For PbSb2O6 (P-31m), we seek the pressure at which the volume per atom equals 14.2 Å³ within 0.1 Å³, using PBEsol calculations in GPAW. For reference, the available settings are 0, 2.5, 5 and 7.5 GPa, and no others.

At 0 GPa, the first calculation yields 14.6 Å³. The value so far is too high. Since pressure lowers the volume per atom, the next run moves to 5 GPa, which gives 13.9 Å³. A linear estimate from the last two runs puts the target near 2.9 GPa. The closest setting that can be used is 2.5 GPa, and it gives 14.2 Å³. This lies within the tolerance, so the search ends after three runs.